Which strain along [001] under uniaxial stress gives PtSi (Pnma) the wanted transverse strain

The target was a transverse strain of 0.6 % for PtSi (Pnma), within 0.1 %, reached by varying the strain along [001] under uniaxial stress. The calculations used PET-OMAD-S in UPET 0.3.1. Runs were possible only at -1.6, -0.8, +0.8 and +1.6 %.

The first run, at +0.8 %, gave -0.3 %.

The value so far was too low. Since a crystal that is stretched in one direction usually shrinks across it, the next run used -1.6 %, which gave 0.6 %. The result fell inside the tolerance, so no further runs were made. The search took two runs.